For NbN (WC type), we want to find the shear strain between [11-20] and [0001] at which the mean nearest-neighbour distance comes to 2.1945 Å, within 0.0020 Å. We answer this with calculations using HSE06 in the unnamed plane-wave code. To answer this, we work with a short list of settings: 0, +1.2, +2.4 and +3.6 %. No other settings can be used for the runs.

To start, we run the calculation at +3.6 %. It gives 2.1835 Å.

A value that is too low at an extreme setting narrows the search a good deal: only the settings on one side are left. Following this, we move on to +1.2 %. The calculation gives 2.2054 Å.

A straight line through the last two runs reaches the target at about +2.4 %. The nearest setting available is +2.4 %, and it gives 2.1943 Å.

Because this is within the tolerance, the search is finished after three runs.